For Ba2ScNbO6 (P4/mmm), we search for the biaxial strain in the (001) plane that brings the in-plane stress to 4.34 GPa. A result within 0.50 GPa counts as a match. The method is PBE, and the program is ABINIT 10.8.3. Only the following settings are possible for the runs: -1.6, -0.8, +0.8 and +1.6 %.

The first run is at -0.8 %. It gives -2.64 GPa. It is known that more stretching needs more tensile stress. The current value is too low, so the next setting was +1.6 %. This run gave 4.66 GPa. The run at +1.6 % gives 4.66 GPa. This meets the target of 4.34 GPa. It took two runs in total.